### The transverse speed of sound across crystals that contain indium and the search for a match

We searched 11 crystals that contain indium for a transverse speed of sound of 1.496 km/s (within 0.080 km/s). The transverse speed of sound of each candidate was computed in turn with r2SCAN in the unnamed plane-wave code.

For reference, the table below lists the volume per atom of each candidate, taken from earlier calculations.

| candidate | volume per atom (Å³) |
|---|---|
| Ga3InAs2P2 (Pm) | 22.81 |
| Lu3InN4 (I4/mmm) | 13.21 |
| Al2GaInB2Sb6 (C2) | 26.21 |
| InAgTeSe (P1) | 25.05 |
| Al2In2AsP3 (Cmm2) | 23.57 |
| InAgTeSe (Pmm2) | 30.95 |
| MgGaInS4 (R3m) | 21.61 |
| Zr3InN4 (Pm-3m) | 12.36 |
| AlInP2 (Cm) | 22.95 |
| InAuTe2 (I-42d) | 33.36 |
| In2Cd (antifluorite) | 27.04 |

Among crystals that contain indium, a larger volume per atom has mostly gone together with a lower transverse speed of sound in earlier results. This trend guides which candidate we try next.

For InAgTeSe (P1), the first candidate, we obtain 1.651 km/s. Since the value is too high, the next candidate should have a larger volume per atom. We chose Al2GaInB2Sb6, with 26.21 Å³, and found 2.637 km/s. Contrary to the rule of thumb, Al2GaInB2Sb6 takes us further from the target. The volume per atom evidently does not decide everything, and the search goes on. To bring the result down, we pick a crystal with a larger volume per atom, namely InAuTe2 (33.36 Å³), and obtain 1.516 km/s. The result falls within the tolerance, so this is the crystal the search was after.